Using VASP with r2SCAN, we search for the strain along [0001] under uniaxial stress at which the transverse strain of Y2Te2O (P-6m2) equals −0.14 %, allowing 0.03 %. Runs can be performed at -2, -1, +1 and +2 %, but not at any intermediate setting.

The first calculation, at −2 %, yields 0.28 %.

Given that a crystal that is stretched in one direction usually shrinks across it, we step from a result that is too high to +1 %. There we find −0.12 %.

This matches the target of −0.14 % within the tolerance, so the search ends.